Target: a change in volume per atom of 3.140 %, within 0.200 %, among 13 point defects in crystals that contain sulfur. Candidates were calculated one by one with rVV10 in VASP 6.6.1. Previous calculations provide the distance to the site's neighbours for every candidate, listed below.

| candidate | crystal structure | defect | mean distance to neighbours (Å) |
|---|---|---|---|
| GaTlSeS | P-6m2 | 25% Pb | 2.81 |
| Zn2In2S5 | R3m | Cd-doped, cell of 36 atoms | 2.55 |
| TaWSe3S | P3m1 | Sb-doped, cell of 24 atoms | 2.71 |
| Zr2TeSe2S | P3m1 | Ta-doped, cell of 24 atoms | 2.67 |
| TaS2 | R-3m | Te-doped, cell of 24 atoms | 2.83 |
| SnS2 | P6_3mc | 5.56% Se | 2.60 |
| MoSnS4 | P-6m2 | 25% Cl | 2.85 |
| Sn4Se3S5 | R3m | 25% Sb | 2.75 |
| NbVS4 | P-6m2 | Ru-doped, cell of 24 atoms | 2.43 |
| GaS | R-3m | 12.5% Al | 2.36 |
| CrMoS4 | P-6m2 | 25% As | 2.59 |
| S | P3_221 | Co-doped, cell of 27 atoms | 2.18 |
| PtSnS4 | P-3m1 | Sb-doped, cell of 24 atoms | 2.65 |

For point defects in crystals that contain sulfur, earlier results show that a larger distance to the site's neighbours mostly goes with a larger change in volume per atom. The choice of candidate follows this.

Starting with Sn4Se3S5 with 25% Sb, we obtain 0.136 %. That is too low, so next is a crystal with a larger distance to the site's neighbours: Te-doped TaS2, at 2.83 Å. It gives 3.246 %. This is the crystal sought, so the search ends here.